## Searching crystals with the half-Heusler structure for a given band gap

The target is a band gap of 0.66 eV, with a tolerance of 0.06 eV, among 8 crystals with the half-Heusler structure. Each candidate is calculated separately with TASK in GPAW. These runs start from structures that had already been relaxed with PBEsol.

Here is the mean atomic mass for all candidates, which was known beforehand.

```
candidate	mean atomic mass (u)
LiZnP	34.43
HfNiSn	118.63
LiZnAs	49.08
TiNiSn	75.09
YPtBi	164.32
LiZnN	28.78
TiNiGe	59.73
YNiBi	118.86
```

In earlier results for crystals with the half-Heusler structure, the mean atomic mass and the band gap mostly move in opposite directions. A higher mean atomic mass therefore points to a smaller band gap, and that guides the choice. The first candidate is YNiBi, with a band gap of 0.43 eV. The last result lies below the target. Going to a lower mean atomic mass, the choice is HfNiSn with 118.63 u, giving 0.60 eV. This is close enough to 0.66 eV, and the search ends here after two runs.